The task is to find, among 12 crystals of space group I4/mmm that contain platinum, one with a mean nearest-neighbour distance of 2.714 Å, give or take 0.030 Å. Candidates are calculated one by one with PET-OMat-S in UPET. What we do know beforehand is the mean atomic mass of every candidate, as follows.

| candidate | mean atomic mass (u) |
|---|---|
| PtRu4 | 119.87 |
| GaPt12GeSn2 | 170.05 |
| NdPt2Si2 | 118.11 |
| Ag5AuPt6 | 158.90 |
| Pt8Si3Ge | 143.13 |
| AlCuPt2 | 120.17 |
| Co3Pd2Pt2 | 111.40 |
| Li2PtH2 | 42.20 |
| YGa2Pt2 | 123.70 |
| Ni2Pt | 104.16 |
| Be12Pt | 23.33 |
| YPt2Pb2 | 178.69 |

Among crystals of space group I4/mmm that contain platinum, a higher mean atomic mass has usually gone hand in hand with a larger mean nearest-neighbour distance. That pattern steers the search.

First up is Pt8Si3Ge: its mean nearest-neighbour distance comes out at 2.492 Å. Too low, so we turn to a higher mean atomic mass, choosing YPt2Pb2 (178.69 u), which gives 2.883 Å. A straight line through the last two points suggests a mean atomic mass near 163.32 u. Of those left, Ag5AuPt6 (158.90 u) comes closest, and yields 2.812 Å. Here the search runs out of candidates. The guiding rule and the figures gathered over three runs suggest that the crystal in question ought to have a mean atomic mass between 143.13 u and 158.90 u. None of the untried crystals falls within those bounds, however. The best result remains that of Ag5AuPt6, at 2.812 Å.